The formation energy of Cs2TeCl6 (Fm-3m) should come to −1.407 eV/atom, within 0.006 eV/atom. I searched for the share of Cl replaced by Br that does this, using PBEsol in CP2K. We can only run it at 0, 16.7, 50, 83.3 and 100 %.

I began with a run at 16.7 %. It came out at −1.380 eV/atom. That is too high. One run doesn't tell which way to go, so I ran a second one at 83.3 %. It gave −1.298 eV/atom. The result moved the wrong way. So the next run was at 0 %, on the other side. It gave −1.403 eV/atom. So 0 % does it, with −1.403 eV/atom. In total I needed three runs.